The aim is to find the pressure at which Ge2SnAs (Pmm2) has a lattice parameter b of 5.19 Å to within 0.01 Å, using PET-OMAD-S in UPET. The settings open to us are limited to 0, 2, 4 and 8 GPa.

We started at 2 GPa, which gives 5.30 Å. The value so far is too high. Since pressure usually shortens the lattice parameters, the next run uses 8 GPa, which gives 5.19 Å. Close enough to 5.19 Å, so the search is complete.